I tried to identify which of 11 crystals of three elements has a minimum direct gap matching 1.66 eV within 0.20 eV. For this I ran SCAN calculations in VASP, one candidate at a time. Before these calculations, I had relaxed the crystal structures with r2SCAN. The candidates and their known mean atomic mass are given in the following table.

```
candidate  structure  mean atomic mass (u)
Mg6Te5Se        Cmmm                 71.90
Cs5NaSe3       P-62m                102.72
Zn2HgS3         P3m1                 71.25
YAsO4       I4_1/amd                 37.97
LuCuO2          R-3m                 67.63
Pb4Te3Se        C2/m                161.32
ZrHf3O8         Amm2                 62.89
ZnPbO2        P2_1/m                 76.14
HfSiO4      I4_1/amd                 45.10
Si3SnO8         P2/m                 27.58
HfGeO4          R-3m                 52.52
```

I chose the next candidate based on earlier results for crystals of three elements, where a higher mean atomic mass usually comes with a smaller minimum direct gap.

I started with Pb4Te3Se, which gave 0.88 eV.

The value was too low. I therefore picked ZnPbO2, with a lower mean atomic mass of 76.14 u, and got 2.15 eV.

The straight line through the two most recent results meets the target at a mean atomic mass of about 109.00 u. The nearest candidate still left was Cs5NaSe3 (102.72 u), which gave 1.53 eV.

This crystal matches the target of 1.66 eV within the tolerance, which ended my search.